The question was at which pressure the lattice parameter a of Ga2InBN4 (P3m1) reaches 3.0710 Å, within 0.0040 Å. We answered it with PET-MAD-S 1.6 calculations in UPET. Runs were only possible at 0, 4, 8 and 12 GPa.

The search began at 0 GPa. The result was 3.1414 Å.

Because pressure usually shortens the lattice parameters and the last result was too high, the next setting followed directly: 4 GPa. Its run gave 3.1156 Å.

Following a straight line through the last two points, the target should be reached near 10.9 GPa. We used 12 GPa, the nearest available setting, and obtained 3.0704 Å.

The value was within the tolerance, so we stopped after three runs.